The target was a band gap of 0.320 eV, within 0.040 eV, among 12 crystals that contain gallium. Each candidate was calculated separately with LDA in GPAW. Structural relaxation had been carried out earlier with a different method, r2SCAN. The table below gave the known mean atomic mass of each candidate.

| candidate | mean atomic mass (u) |
|---|---|
| AlGaIn2P4 (Cm) | 56.3 |
| Ga2InCuTe4 (I-42m) | 103.5 |
| AlGa4As5 (Cm) | 68.0 |
| AlGa2SbAs2 (P3m1) | 73.0 |
| GaInH6N2F6 (Cm) | 20.8 |
| AlGa5As6 (C222) | 68.8 |
| Ga2InAs2P (Imm2) | 72.5 |
| LaGa5Ir (P4/mmm) | 97.1 |
| GaIn3Cd2S8 (C2) | 64.0 |
| Na3Sc3Ga2N6 (P-6) | 30.5 |
| Ga2AsN (R3m) | 57.1 |
| GaAlSb2 (P3m1) | 85.1 |

The choice of candidates followed earlier results for crystals that contain gallium, in which a higher mean atomic mass mostly came with a smaller band gap.

The search started with AlGa5As6, for which the result was 0.529 eV. The value lay above the target. Ga2InAs2P, with a higher mean atomic mass of 72.5 u, was calculated next and gave 0.295 eV. This crystal was the one sought, and no further candidates were examined.